Among 11 films that contain antimony, one with an ionisation energy of 5.200 eV to within 0.020 eV is sought. Each candidate in turn is calculated with PBEsol in the unnamed code. For each candidate the mean nearest-neighbour distance is already known from earlier work of this kind and appears in the table that follows.

| candidate | crystal structure | film | mean nearest-neighbour distance (Å) |
|---|---|---|---|
| AlIn4Sb2P3(010) | Cm | 6.4 Å | 2.5271 |
| In5Sb2AsP2(010) | Cm | 4.4 Å | 2.5669 |
| AlGa2Sb3(110) | C222_1 | 11.6 Å | 2.6692 |
| Al3SbAsP(010) | Cm | 8.2 Å | 2.4129 |
| NaCdSb(010) | Pnma | 7.1 Å | 2.9414 |
| Ga3Sb2As(110) | Cmc2_1 | 8.3 Å | 2.4945 |
| Ga5Sb3As2(100) | Imm2 | 6.3 Å | 2.5263 |
| AlGa2SbAs2(11-20) | P3m1 | 4.1 Å | 2.4374 |
| GaHgSbTe(11-20) | R3m | 8.9 Å | 2.6581 |
| AgSbS(100) | Pnma | 18.5 Å | 2.4507 |
| In6SbAs3P2(10-10) | P31m | 6.4 Å | 2.5743 |

Previous results for films that contain antimony show mean nearest-neighbour distance and ionisation energy mostly moving in opposite directions, those with a larger mean nearest-neighbour distance having a lower ionisation energy. This guides the selection.

For Ga3Sb2As(110), the first candidate, the calculated ionisation energy is 4.877 eV. The value falls short of the target, so the search moves to a smaller mean nearest-neighbour distance, taking Al3SbAsP(010) (2.4129 Å). Its result is 5.336 eV. The last two results, joined by a straight line, point to a mean nearest-neighbour distance of about 2.4371 Å. The next candidate is AlGa2SbAs2(11-20), whose mean nearest-neighbour distance of 2.4374 Å comes closest, and it gives 5.217 eV. The value matches 5.200 eV within the tolerance, so this is the crystal sought.